**Target maximum gap near the Fermi level within nitrogen-doped crystals**

We want a crystal with a maximum gap near the Fermi level of 1.394 eV, within 0.070 eV, from a list of 12 nitrogen-doped crystals. Method: r2SCAN, program: unnamed code, one candidate per run. Each candidate's change in volume per atom is known from previous calculations and listed below.

```
candidate    crystal structure                     defect  change in volume (%)
GeO2                  P4_2/mnm  N-doped, cell of 24 atoms                   1.0
Al2CS                      R3m  N-doped, cell of 64 atoms                  -0.8
HfTiO4                  P2_1/m  N-doped, cell of 24 atoms                   0.1
VS2O8                       R3  N-doped, cell of 33 atoms                  -0.5
MnIn2O4                 spinel  N-doped, cell of 28 atoms                  -0.8
SrTiO3                  I4/mcm  N-doped, cell of 40 atoms                   0.6
AlGa2In3P6                  Cm  N-doped, cell of 36 atoms                  -2.8
SiO2                    P3_221  N-doped, cell of 27 atoms                   0.8
GeC                       P3m1  N-doped, cell of 40 atoms                   0.0
Ba3SrMo4O16                 P1  N-doped, cell of 48 atoms                   0.4
TaNbO5                      Pm  N-doped, cell of 28 atoms                   0.1
LaYGeO5                     Pc  N-doped, cell of 32 atoms                   1.3
```

For nitrogen-doped crystals, past results show change in volume per atom and maximum gap near the Fermi level mostly rising together: a larger change in volume per atom, a larger maximum gap near the Fermi level. That steers the search.

Run 1 is N-doped SiO2, and the maximum gap near the Fermi level comes out as 3.909 eV. The last result is above the target, so the search moves to a smaller change in volume per atom. N-doped AlGa2In3P6, with -2.8 %, gives 1.107 eV. Below target. Next is N-doped Al2CS, with a larger change in volume per atom (-0.8 %). Result: 1.253 eV. That falls short. Trying a larger change in volume per atom with N-doped VS2O8 (-0.5 %) gives 0.681 eV. That went the wrong way for N-doped VS2O8. Change in volume per atom clearly isn't the whole story, but the search goes on. Since the value is too low, we choose N-doped Ba3SrMo4O16, whose change in volume per atom is larger at 0.4 %. Its result is 2.396 eV. Drawing a straight line through the two latest points suggests a change in volume per atom near -0.1 %. So next is N-doped GeC (0.0 %): 1.376 eV. So this crystal is the one the search was after. Done after six runs.